This search varies the pressure for TiSi (Cmmm) until its minimum optical phonon frequency comes within 2.0 cm⁻¹ of 158.6 cm⁻¹. Each run uses LDA in CP2K. Runs are possible only at 0, 2.5, 5 and 7.5 GPa.

The first run, at 0 GPa, gives 136.5 cm⁻¹. The first run uses the setting at one end of the range and gives a value that is too low. Only settings on one side remain, so 2.5 GPa comes next. It gives 148.1 cm⁻¹. A straight line through the last two runs reaches the target near 4.8 GPa. The nearest available setting is 5 GPa, which gives 158.1 cm⁻¹. This lies within the tolerance, so the search ends after three runs.